## Matching a desired longitudinal speed of sound within a set of crystals that contain rubidium

The question here is which of 13 crystals that contain rubidium has a longitudinal speed of sound of 1.44 km/s, within 0.20 km/s. The longitudinal speed of sound is calculated with MACE-MPA-0 in MACE 0.3.16, one candidate at a time. For each candidate, the mean atomic mass is known in advance, as listed here.

```
candidate	structure	mean atomic mass (u)
RbLaSn2O6	P4/mmm	56
RbAlGeO4	P6_3	36
Rb8SiGeO8	P1	51
RbNiP3O9	R3	27
RbAu3Se2	P-3m1	139
RbYHf2O6	P4/mmm	63
Cs3RbPb4Br12	Pm	114
RbScSiO4	P6_3	32
Rb3K3Bi2	P-6m2	99
Rb3I2Br	P-3m1	98
RbKTe3	Cmc2_1	101
Rb2SeBr6	Fm-3m	81
Rb3KSn2I12	P1	114
```

In earlier results for crystals that contain rubidium, the mean atomic mass and the longitudinal speed of sound mostly move in opposite directions, those with a higher mean atomic mass having a lower longitudinal speed of sound. We follow this trend in choosing.

The search opens with Rb8SiGeO8, whose longitudinal speed of sound is 3.27 km/s.

Since the result is too high, we move to Rb2SeBr6, whose mean atomic mass of 81 u is higher. Its result is 2.15 km/s.

The result is too high. Following the rule of thumb, we pick Rb3I2Br, which has a higher mean atomic mass of 98 u, and obtain 2.25 km/s.

The result for Rb3I2Br moved away from the target, against the rule of thumb, so the mean atomic mass is evidently not all that matters. Being above the target, this points to a higher mean atomic mass, so we try Rb3KSn2I12 at 114 u. It yields 1.67 km/s.

This is too high, so we turn to a crystal with a higher mean atomic mass: RbAu3Se2, with 139 u. It gives 1.37 km/s.

This is the crystal that was sought, so the search ends here.